In this exercise, the minimum direct gap of 11 crystals of space group P3m1 is calculated one at a time with AM05 in SIESTA until one comes within 0.050 eV of 2.700 eV. Structures were not relaxed with the method used here but earlier, with PBE.

The following table gives the mean atomic mass, which is known in advance for all candidates:

```json
[
  {"candidate": "MgZn3O4", "mean atomic mass (u)": 35.56},
  {"candidate": "TiSi3C4", "mean atomic mass (u)": 22.52},
  {"candidate": "Cd4SeS3", "mean atomic mass (u)": 78.10},
  {"candidate": "B3SbAsP", "mean atomic mass (u)": 43.35},
  {"candidate": "Zn3GeO4", "mean atomic mass (u)": 41.60},
  {"candidate": "ScAlInN3", "mean atomic mass (u)": 38.13},
  {"candidate": "AlGaInN3", "mean atomic mass (u)": 42.26},
  {"candidate": "HfSiC2", "mean atomic mass (u)": 57.65},
  {"candidate": "Al2InSb3", "mean atomic mass (u)": 89.01},
  {"candidate": "Al2GaP3", "mean atomic mass (u)": 36.10},
  {"candidate": "Sc3Al2BN6", "mean atomic mass (u)": 23.64}
]
```

In earlier results for crystals of space group P3m1, crystals with a higher mean atomic mass mostly show a smaller minimum direct gap. That is the rule used here to select candidates.

1. The first candidate is AlGaInN3, with a minimum direct gap of 0.867 eV.
2. Too low. A lower mean atomic mass is needed, so Sc3Al2BN6 (23.64 u) is next, giving 2.670 eV.

That is within the tolerance, so this crystal is the answer, found after two runs.